### Adjusting pressure to reach a chosen maximum zone-centre phonon frequency without LO shift in Al3InN4 (P-43m)

The question was at which pressure the maximum zone-centre phonon frequency without LO shift of Al3InN4 (P-43m) came to 716.7 cm⁻¹, within 0.8 cm⁻¹. This was answered by PET-MAD-S 1.6 calculations in UPET 0.3.1. The runs were limited to 0, 1.5, 3 and 4.5 GPa. No other settings were possible.

The first run, at 0 GPa, gave 705.3 cm⁻¹.

The result of the first run, made at an end of the range of settings, was too low. That left only the settings on one side. 1.5 GPa was tried next and gave 710.9 cm⁻¹.

Fitting a straight line to the last two runs gave about 3.1 GPa. The closest setting on hand, 3 GPa, was run next and gave 716.3 cm⁻¹.

This result was close enough to the target of 716.7 cm⁻¹, within the tolerance, and the search was finished.